The question was at which pressure the lattice parameter b of Ba2SrTi3O9 (Cmmm) reaches 16.2724 Å, within 0.0200 Å. We answered it with PBEsol calculations in GPAW. Calculations could be set up at 0, 5, 10 and 20 GPa and at no other settings.

We started at 0 GPa, which gave 16.7693 Å. Because pressure usually shortens the lattice parameters and the last result was too high, the next setting followed directly: 10 GPa. Its run gave 16.4958 Å. The last two runs, joined by a straight line, pointed to about 18.2 GPa. The next run was at 20 GPa, the nearest available setting, and gave 16.2731 Å. This was within the tolerance, so the search ended after three runs.